Which of 17 crystals that contain germanium has a formation energy of -0.55 eV/atom, within 0.10 eV/atom? To find out, I calculated the formation energy with MACE-MPA-0 in MACE for one candidate after another. From earlier calculations I already have the volume per atom of every candidate. They are listed here:

| candidate | structure | volume per atom (Å³) |
|---|---|---|
| VW2Ge6 | C2/m | 15.249 |
| Si6GeSn | Pm | 22.452 |
| SnGeSiC | R3m | 18.846 |
| SiGeO4 | Pmmm | 8.879 |
| MgAg2GeSe4 | Ama2 | 27.039 |
| ZnGeO2 | R-3m | 11.872 |
| SiGeO4 | P6_3 | 17.178 |
| CoPt5Si2Ge | Pm | 14.543 |
| ZrNbGe2O6 | Amm2 | 14.526 |
| GeSnO4 | Cmmm | 11.129 |
| Hf5GeN8 | F-43m | 12.741 |
| GeSn3C4 | P-43m | 14.889 |
| ZrGeO4 | P2/c | 12.792 |
| Si5Ge3Sn2 | Cm | 23.775 |
| NbCo6Si3Ge3 | P6mm | 12.418 |
| Zr2SiGe | Pmmm | 18.743 |
| Cd4SiGeO8 | I-4 | 14.718 |

I chose candidates using a trend from earlier results for crystals that contain germanium. Within this group, a larger volume per atom is mostly accompanied by a higher formation energy.

The search began with Si6GeSn, which gave a formation energy of 0.07 eV/atom.

Too high. I picked SnGeSiC next, with a smaller volume per atom of 18.846 Å³, and obtained 0.35 eV/atom.

With SnGeSiC the value moved away from the target, which the rule of thumb did not predict. The volume per atom is not the whole story, and I continued. To bring the value down, I turned to a crystal with a smaller volume per atom. That was Cd4SiGeO8, at 14.718 Å³, which gave -1.73 eV/atom.

From a linear estimate through the last two results, the target lies near a volume per atom of 17.060 Å³. The closest remaining candidate is SiGeO4 (P6_3), at 17.178 Å³. It gave -2.36 eV/atom.

SiGeO4 (P6_3) did not follow the rule of thumb: its result moved away from the target. So the volume per atom is only part of the picture, and the search continued. To bring the value up, I turned to a crystal with a larger volume per atom. That was Zr2SiGe, at 18.743 Å³, which gave -0.58 eV/atom.

With this result within the tolerance, the search is over after five runs, and this is the crystal I was after.